Target: a band gap of 1.7 eV, within 0.1 eV, among 8 crystals that contain zirconium. Candidates are calculated one at a time with vdW-DF-cx in Quantum ESPRESSO 7.5. Before these calculations, all structures had been relaxed with PBE+D3(BJ).

Known mean atomic mass for all candidates:

| candidate | structure | mean atomic mass (u) |
|---|---|---|
| ZrHfSn2Se2S6 | P3m1 | 71.5 |
| ZrNCl | R-3m | 46.9 |
| ZrMo2O8 | P-3m1 | 37.4 |
| ZrSnSeS3 | P3m1 | 64.2 |
| ZrTaSe4 | P-3m1 | 98.0 |
| ZrSnSe3S | P3m1 | 79.8 |
| ZrPtSe4 | P-3m1 | 100.4 |
| ZrNbSe4 | P-3m1 | 83.3 |

For crystals that contain zirconium, earlier results indicate that band gaps mostly fall as mean atomic masses rise. Candidates are chosen accordingly.

ZrPtSe4 is calculated first: 0.0 eV. The value is too low. ZrHfSn2Se2S6, with a lower mean atomic mass of 71.5 u, comes next and gives 0.4 eV. That is too low. Next comes a crystal with a lower mean atomic mass: ZrNCl, at 46.9 u. It gives 1.7 eV. This crystal matches the target of 1.7 eV. The search ends after three runs.